Aim of this series: pick out, from 8 crystals of space group P3m1, a crystal with a bulk modulus of 32.76 GPa within 7.00 GPa, calculating one candidate at a time with PET-OMAD-S in UPET.

Values of mean nearest-neighbour distance from earlier calculations, one per candidate:

| candidate | mean nearest-neighbour distance (Å) |
|---|---|
| Be5CdSe6 | 2.25 |
| WSiC2 | 1.92 |
| HfGeSnC | 2.26 |
| GaBPN | 1.77 |
| BaSrHgSb2 | 3.16 |
| BeCd3TeSe3 | 2.50 |
| Ta2Nb2CN | 2.17 |
| Mg2Zn3Hg3S8 | 2.40 |

Guide for the choice: in earlier results for crystals of space group P3m1, those with a larger mean nearest-neighbour distance mostly had a lower bulk modulus.

1. A first calculation on Mg2Zn3Hg3S8 gave a bulk modulus of 61.97 GPa.
2. Result too high. Moved to a larger mean nearest-neighbour distance with BeCd3TeSe3 (2.50 Å): 52.16 GPa.
3. Since the value was too high, the next candidate needed a larger mean nearest-neighbour distance. BaSrHgSb2, at 3.16 Å, was run and gave 33.92 GPa.

Its result lay within the tolerance, so this was the crystal looked for. The search ended after three runs.